The formation energy of crystals of four elements: picking a crystal that meets a target

Our goal is a crystal with a formation energy of -1.352 eV/atom, allowing 0.100 eV/atom either way. There are 13 crystals of four elements to choose from, and each calculation, done with PBE in GPAW 26.7.0, covers one of them. For each candidate, the mean nearest-neighbour distance is known from earlier calculations and is shown in the table.

| candidate | mean nearest-neighbour distance (Å) |
|---|---|
| LiCrAsCl (P3m1) | 2.57 |
| MgCdCo4O8 (F-43m) | 1.95 |
| YFeNi4Se8 (F-43m) | 2.47 |
| HfTiPb2O6 (R3m) | 2.07 |
| Ba2SrTi3O9 (P-3m1) | 2.16 |
| LaLuAl2O6 (R32) | 2.00 |
| HfTi3S7O (Amm2) | 2.27 |
| CoNiRu2Si8 (P4mm) | 2.38 |
| MgCd3Se2S2 (P3m1) | 2.58 |
| RbMg2AsS (I-4m2) | 2.61 |
| HfTi2NbSi4 (Pmm2) | 2.63 |
| ZrHfSn2O8 (Cmm2) | 2.09 |
| Ga2In2SbAs3 (P3m1) | 2.61 |

For crystals of four elements, earlier results show the mean nearest-neighbour distance and the formation energy mostly rising together, so a larger mean nearest-neighbour distance suggests a higher formation energy. That guides our choice.

Starting with LaLuAl2O6, we get -3.193 eV/atom.

Since the result is too low, YFeNi4Se8 comes next. Its mean nearest-neighbour distance of 2.47 Å is larger. The calculation gives -0.371 eV/atom.

Drawing a straight line through the last two points, we expect the target near a mean nearest-neighbour distance of 2.31 Å. The closest candidate left is HfTi3S7O, at 2.27 Å. Its result is -1.419 eV/atom.

So this crystal is the one we were looking for.